At what pressure is the band gap of AgPbBrO (P4/nmm) equal to 0.26 eV, within 0.01 eV? LDA calculations in SIESTA give the answer. Before these calculations, each structure was relaxed with r2SCAN+rVV10. The available settings are 0, 1, 2, 3 and 4 GPa, and no others can be run.

A run at 0 GPa yields 0.20 eV.

Starting at the extreme setting left a value that is too low. Every remaining setting lies on one side. The next run uses 1 GPa and gives 0.21 eV.

Right direction, too short a step. The next run goes on to 2 GPa and gives 0.26 eV.

At 2 GPa the result is 0.26 eV, which meets the target of 0.26 eV after three runs.

All runs described above are collected here in the order of execution.

| pressure (GPa) | band gap (eV) |
|---|---|
| 0 | 0.20 |
| 1 | 0.21 |
| 2 | 0.26 |